### Finding the biaxial strain in the (010) plane that gives PdPt3Te4 (Cm) a chosen volume per atom

The question here is at which biaxial strain in the (010) plane the volume per atom of PdPt3Te4 (Cm) reaches 22.01 Å³, within 0.04 Å³. I answered it with PBE+D3(BJ) calculations in VASP. We were limited to runs at -1, 0, +1 and +2 %.

At 0 %, the first run gives 22.23 Å³. So far the result is too high. Since stretching a crystal usually gives it more volume, the next setting should be -1 %. The run with -1 % gives 21.99 Å³. The result matches 22.01 Å³ within the tolerance. So the search stops after two runs. Between the runs, an interpolation puts exactly 22.01 Å³ at about -0.92 %.